# Biaxial strain in the (001) plane required for a target density in MgSn5O6 (P4mm)

The biaxial strain in the (001) plane at which the density of MgSn5O6 (P4mm) reaches 5.46 g/cm³, within 0.01 g/cm³, is sought by calculations with rev-vdW-DF2 in VASP. The available settings are limited to -2, -1, 0, +1 and +2 %.

The search is started at 0 %, where 5.51 g/cm³ is obtained.

The value obtained so far is too high. Since stretching a crystal usually lowers its density, +1 % was run next, and 5.46 g/cm³ was obtained. This is within the tolerance, and the search ends after two runs.